## Setting the volume per atom of TaGaSe4 (P2/m): a search over strain along [001] under uniaxial stress

TaGaSe4 (P2/m): the strain along [001] under uniaxial stress is sought at which the volume per atom equals 22.43 Å³ within 0.03 Å³. Runs use PBE+D3(BJ) in VASP 6.6.1. Runs are available only at -1.5, 0, +1.5 and +3 %.

The first run, at -1.5 %, gives 22.26 Å³.

The value is too low. Since stretching a crystal usually gives it more volume, the next setting is 0 %, which gives 22.42 Å³.

This is within tolerance. The search ends.